**Finding the pressure that gives TaPtS4 (P2/m) the lattice parameter a we want**

So, for TaPtS4 (P2/m): which pressure brings its lattice parameter a to 5.25 Å, to within 0.01 Å? We'll work it out with PBE+D3(BJ), using GPAW. Keep in mind that the choices are 0, 1, 2 and 3 GPa. We can't do a run at any other setting.

At 0 GPa, the result is 5.48 Å.

The value so far is too high, and we know that pressure usually shortens the lattice parameters. That points us to 2 GPa, which gives 5.32 Å.

The linear estimate from the last two runs puts the target at about 2.9 GPa. At 3 GPa, the nearest option, we get 5.26 Å.

This is close enough to 5.25 Å, within the tolerance, so the search is done after three runs.